### Screening crystals that contain copper for a given maximum zone-centre phonon frequency without LO shift

Using PET-OMat-S in UPET 0.3.1, calculate the maximum zone-centre phonon frequency without LO shift of 13 crystals that contain copper one by one until one comes to 314.6 cm⁻¹ within 9.0 cm⁻¹.

From previous calculations, the mean nearest-neighbour distance of each candidate is as follows.

```
candidate,mean nearest-neighbour distance (Å)
TaAl10Cu (R-3),2.75
Zr2FeCu3 (R-3m),2.61
In4Cu7Pd (P-3m1),2.65
AlGaCu2S4 (I-4),2.29
CuAgSnBi (Pmm2),2.71
CuAg2O2 (R-3m),2.22
Al3Cu2Ir (Fmm2),2.44
ThCu2 (P6/mmm),2.71
Li2CuO2 (Immm),1.95
Cu3Au3Sn2 (Amm2),2.69
NiCu2Ir2Ru3 (C222),2.63
TaCoCu (Cmcm),2.51
FeCuSbAs (P3m1),2.47
```

For crystals that contain copper, a larger mean nearest-neighbour distance has mostly gone with a lower maximum zone-centre phonon frequency without LO shift in earlier results. This guides the choice here.

First candidate: Al3Cu2Ir, maximum zone-centre phonon frequency without LO shift 392.1 cm⁻¹.

Too high, so next a crystal with a larger mean nearest-neighbour distance: Zr2FeCu3 (mean nearest-neighbour distance 2.61 Å), which gives 310.4 cm⁻¹.

Match found: this is the crystal that was looked for. Search closed.